Which of 10 crystals of four elements comes to an effective electron mass of 2.123 mₑ, within 0.010 mₑ? Calculations with GLLB-SC in GPAW, made one candidate at a time, answer this. The crystal structures were relaxed beforehand with a different method, PBEsol.

Earlier calculations provide the following values of the minimum direct gap for the candidates.

```
candidate    structure  minimum direct gap (eV)
Zn3CdHgTe5          Cm                     1.21
Mg2SiSnN4          I-4                     4.20
Na2Ga2Te3Se       Fmm2                     1.26
MgZn2SeS2         Imm2                     3.77
CaZnTeSe           R3m                     2.59
Sr2BIN2           R-3m                     5.56
HfSiGe4N8         C2/m                     2.14
Cs2AgBiBr6       Fm-3m                     3.36
MgZn2SeS2        I-4m2                     3.56
MgZrB2O6           R-3                     7.80
```

Earlier results show a tendency among crystals of four elements: a larger minimum direct gap mostly goes with a larger effective electron mass. This served as a guide for the choice.

A first calculation for Sr2BIN2 gave 0.429 mₑ. To bring the value up, I chose MgZrB2O6, whose minimum direct gap is larger at 7.80 eV. Its result was 2.125 mₑ. This crystal is the one that was sought, and the search ended after two runs.